# Looking among crystals that contain gallium for a set minimum direct gap

Aim: among 12 crystals that contain gallium, find one with a minimum direct gap of 1.80 eV, within 0.06 eV. Candidates are calculated one by one with PBE0 in VASP 6.6.1. Geometries come from an earlier relaxation with PBE+D3(BJ). The candidates, with their known mean atomic mass:

```
candidate,structure,mean atomic mass (u)
Ga3InSe2S2,P3m1,68.3
Ga3InS4,P3m1,56.5
GaH4NF4,I4/mcm,16.4
Ga3InSe4,P3m1,80.0
GaInSe2,P-6m2,85.6
Ga4Tl4Se5S3,P3m1,99.2
GaIn3Se4,P3m1,91.3
Ga8Te2Se3S3,P3m1,71.6
LiGaBr4,Cmmm,66.0
GaInS2,P-6m2,62.2
Ga3InTe4,P3m1,104.3
GaIn3TeSe3,P3m1,97.3
```

In earlier results for crystals that contain gallium, the minimum direct gap was mostly smaller where the mean atomic mass was higher. This rule, limited to crystals that contain gallium, informs the selection.

Starting with LiGaBr4, the result is 2.98 eV. That is too high, so next comes a crystal with a higher mean atomic mass: Ga3InSe4, at 80.0 u. It gives 2.05 eV. Linear estimate from the last two results: a mean atomic mass of about 83.8 u. The closest remaining candidate is GaInSe2, at 85.6 u. It gives 1.96 eV. Joining the last two points with a straight line gives a mean atomic mass near 95.6 u. GaIn3TeSe3, with 97.3 u, is nearest among the rest and gives 1.65 eV. On a linear estimate the target needs a mean atomic mass of about 91.6 u. Among the remaining candidates, GaIn3Se4 is closest at 91.3 u. Its result is 1.80 eV. That result meets the target of 1.80 eV, and the search stops after five runs.